This entry determines the biaxial strain in the (0001) plane at which the density of Fe3CoNiPt (P3m1) reaches 11.707 g/cm³, within 0.020 g/cm³, using EAM calculations in LAMMPS 22 Jul 2025. Calculations are available only at the following settings: -2.25, -1.5, -0.75 and 0 %.

At -1.5 %, the starting point, the result is 11.816 g/cm³. The value so far is too high. Since stretching a crystal usually lowers its density, the next setting is 0 %, on the side this points to. It gives 11.600 g/cm³.

The last two runs, joined by a straight line, point to roughly -0.74 %. -0.75 % is the closest setting available and yields 11.710 g/cm³. The search is complete after three runs, since the result lies within the tolerance.